Transverse strain of VSnS4 (P2/m) as a function of strain along [001] under uniaxial stress

This record follows a search for the strain along [001] under uniaxial stress that brings the transverse strain of VSnS4 (P2/m) to 0.26 %, within 0.05 %. All runs used LDA in CP2K. Results can be looked up for the settings -1.6, -0.8, +0.8 and +1.6 %, but not for any intermediate setting.

A first calculation at +1.6 % yields −0.50 %. The value so far is too low. Since a crystal that is stretched in one direction usually shrinks across it, the next run moves to +0.8 %, which gives −0.25 %.

The last two runs, joined by a straight line, point to about −0.83 %. The nearest available setting is −0.8 %. It gives 0.25 %. This meets the target within the tolerance. In total the search took three runs.

The following table gathers the runs discussed above and keeps the order in which they were made.

```
strain (%)  transverse strain (%)
1.6                         −0.50
0.8                         −0.25
−0.8                         0.25
```